# Which of the crystals that contain beryllium has the wanted volume per atom?

This search covers 9 crystals that contain beryllium. The target is a volume per atom of 19.998 Å³, within 0.400 Å³. We run PBE in the unnamed plane-wave code for one candidate at a time. For every candidate, the mean atomic mass is known in advance. Here it is.

| candidate | mean atomic mass (u) |
|---|---|
| Zn2Be5Cd2HgTe10 (Cm) | 93.86 |
| MgBeS3 (P-3m1) | 25.90 |
| BeGeF4 (Cmmm) | 26.27 |
| Be3TeSe2 (I4mm) | 52.10 |
| BeBi2Se6 (P-3m1) | 100.09 |
| Be3Te2Se (R3m) | 60.20 |
| ZnBe3Se (Pmmn) | 34.28 |
| CaBeSe (P6_3/mmc) | 42.69 |
| Be3Se2S (I-4m2) | 36.17 |

Earlier results for crystals that contain beryllium show a pattern. Those with a higher mean atomic mass mostly have a larger volume per atom. This guides our choice.

1. For ZnBe3Se, the first candidate, the volume per atom is 14.101 Å³.
2. The value is below the target. So the next crystal should have a higher mean atomic mass. Be3Te2Se has 60.20 u, and it gives 23.072 Å³.
3. A linear estimate from the last two results gives a mean atomic mass of about 51.32 u. Among the crystals left, Be3TeSe2 is nearest, at 52.10 u. It gives 19.865 Å³.

So this crystal is the one we wanted. We stop.